I looked for a crystal among 12 films that contain aluminium with a surface energy of 1.3 J/m² within 0.1 J/m², calculating one candidate at a time with PET-OMAD-S+D3(BJ) in UPET 0.3.1. For each candidate, the mean nearest-neighbour distance is known from previous calculations:

```
candidate           crystal structure    film  mean nearest-neighbour distance (Å)
Al2GaIn2As5(11-20)                R3m   8.3 Å                                2.483
Al3As2P(11-20)                   P3m1   9.9 Å                                2.377
AlGeP(11-20)                     P3m1   7.8 Å                                2.347
Al2AsP(11-20)                     R3m   7.9 Å                                2.354
AlB2N3(100)                      Imm2   8.2 Å                                1.575
Al3Sb2P(100)                     Imm2   6.3 Å                                2.439
AlGaInN3(11-20)                  P3m1   9.8 Å                                1.908
Al5As2P3(11-20)                   R3m   4.0 Å                                2.323
AlP(11-20)                   wurtzite   7.7 Å                                2.321
Al5AsP4(100)                      I-4  13.2 Å                                2.339
Al4SbAsP2(010)                     Cm   6.1 Å                                2.385
GaAlSb2(11-20)                    R3m  10.9 Å                                2.619
```

In earlier results for films that contain aluminium, the surface energy was mostly lower where the mean nearest-neighbour distance was larger. I took this as the guide for the search.

1. Al2GaIn2As5(11-20) comes first. The calculation gives 0.9 J/m².
2. The value is too low, so a smaller mean nearest-neighbour distance is needed. AlP(11-20), at 2.321 Å, gives 1.2 J/m².

That meets the target of 1.3 J/m², and the search stops after two runs.